## The mean nearest-neighbour distance of crystals of two elements: a search for a target value

Among 10 crystals of two elements, which one has a mean nearest-neighbour distance of 3.553 Å, within 0.050 Å? To answer this, we calculate the mean nearest-neighbour distance with PET-OMat-S in UPET, one candidate after another. For every candidate, the mean atomic mass is already known. The table lists it.

```
candidate    structure  mean atomic mass (u)
ZnAg         CsCl type                 86.62
BN         zinc blende                 12.41
CrFe2             Fmmm                 54.56
Ru4Mo3            R-3m                 98.88
BiO2            rutile                 80.33
TiPd5            F-43m                 96.66
CsCl         CsCl type                 84.18
CoRu2            P-62m                 87.02
GdY               R-3m                123.08
RuSi2           P4/mmm                 52.41
```

Earlier results suggest a rule that holds for crystals of two elements. Where the mean atomic mass is higher, the mean nearest-neighbour distance is mostly larger as well. We follow this rule in choosing candidates.

The first candidate is ZnAg. Its mean nearest-neighbour distance comes out as 2.758 Å. This is too low. The next candidate should have a higher mean atomic mass. We take GdY, with a mean atomic mass of 123.08 u. It gives 3.582 Å. With this result the target is met. The search ends here.